Calculations with PBE in VASP are used to identify which of 12 films that contain arsenic has an electron affinity of 4.3 eV, within 0.1 eV. The candidates are treated one at a time.

The following table lists the band gap of the candidates, taken from earlier calculations.

```
candidate             crystal structure                     film  band gap (eV)
AgBiAsI(11-20)                     P3m1                    8.5 Å           0.63
Al5GaAs4P2(010)                      Cm                    6.0 Å           0.37
Al3SbAs2(110)                         –  12 Å, Sb at the surface           0.52
Al5As3P2(11-20)                     R3m                    6.0 Å           0.36
Ga3BiAs2(100)                     I-4m2                    8.5 Å           0.25
Ga4InAs2P3(11-20)                   R3m                    6.0 Å           0.52
Al3As2P(11-20)                     P3m1                   10.0 Å           0.87
Al3Ga2Sb3As2(010)                    Cm                    4.3 Å           1.48
Li3Sc2AlAs3I3(10-10)               P31m                    6.0 Å           0.73
Al2GaSbAs2(11-20)                  P3m1                    4.2 Å           1.66
AlGa2SbAs2(11-20)                  P3m1                    8.3 Å           0.93
Ga3SbAsP(11-20)                    P3m1                    6.2 Å           0.35
```

The choice is guided by earlier results for films that contain arsenic, in which those with a larger band gap mostly have a smaller electron affinity.

The first crystal calculated is Ga3SbAsP(11-20), with the result 4.6 eV. With the value too high, Li3Sc2AlAs3I3(10-10) is chosen next for its larger band gap of 0.73 eV. Its result is 4.2 eV. The search is complete, since this crystal meets the target, 4.3 eV.